At which pressure does the minimum direct gap of Cs2CdSeSO6 (R3m) reach 3.99 eV, within 0.02 eV? I answered this with LAK calculations in VASP 6.6.1. I have 0, 1.5, 3 and 4.5 GPa to choose from when setting up runs, and nothing in between.

I began with 4.5 GPa and got 4.38 eV.

The next run uses 3 GPa and gives 4.25 eV. I chose it because the first run, made at the extreme setting, gave a result that was too high, so only settings on one side were left.

Drawing a straight line through the last two results puts the target near 0.0 GPa. So next is 0 GPa, giving 3.98 eV.

This run meets the target. The answer is 0 GPa, giving 3.98 eV.